Which biaxial strain in the (0001) plane gives La2MgIn9 (P-3m1) the density of states near the Fermi level we want?

In this exercise, we look for the biaxial strain in the (0001) plane at which La2MgIn9 (P-3m1) has a density of states near the Fermi level of 0.485 states/eV per atom, to within 0.006 states/eV per atom. The calculations use PBE in the unnamed plane-wave code. Keep in mind that runs exist for -3, -1.5, 0, +1.5 and +3 % only.

The calculation at -3 % comes out at 0.461 states/eV per atom. With -1.5 %, the next run gives 0.481 states/eV per atom. This is the only direction left, because the first run used the last setting at one end of the range and its value was too low. That is close enough to the target of 0.485 states/eV per atom, and we stop after two runs.